The goal is the biaxial strain in the (0001) plane at which SrCu5 (P6/mmm) has a maximum zone-centre phonon frequency without LO shift of 278.1 cm⁻¹, to within 0.6 cm⁻¹. Each run uses PBEsol in SIESTA. The choice of setting is limited to -3, -2, -1 and 0 %.

The first setting tried is -3 %. It yields 270.2 cm⁻¹. The result is too low, and the first run sat at the edge of the range. So only one direction is left. Running -1 % gives 279.2 cm⁻¹. Since the target falls between the values at -3 % and -1 %, -2 % comes next. This gives 277.8 cm⁻¹. The target is 278.1 cm⁻¹, and this result lies within the tolerance. We stop here.

All runs described above appear below, in order.

| strain (%) | max. phonon at Γ, no LO shift (cm⁻¹) |
|---|---|
| -3 | 270.2 |
| -1 | 279.2 |
| -2 | 277.8 |